To find the strain along [111] under uniaxial stress at which La2Zr2O7 (Fd-3m) has a volume per atom of 14.51 Å³ (within 0.01 Å³), I ran PET-OMat-S calculations in UPET. The set of possible settings is fixed: -1, -0.5, 0, +0.5 and +1 %.

At +1 %, the first calculation gives 14.61 Å³. So far the value is too high. The next setting follows from the fact that stretching a crystal usually gives it more volume, which points to +0.5 %. Its result is 14.58 Å³. The straight line through the two most recent points crosses the target at about -0.67 %. Running at -0.5 %, the nearest option, gives 14.51 Å³. This is close enough to 14.51 Å³, and the search ends after three runs.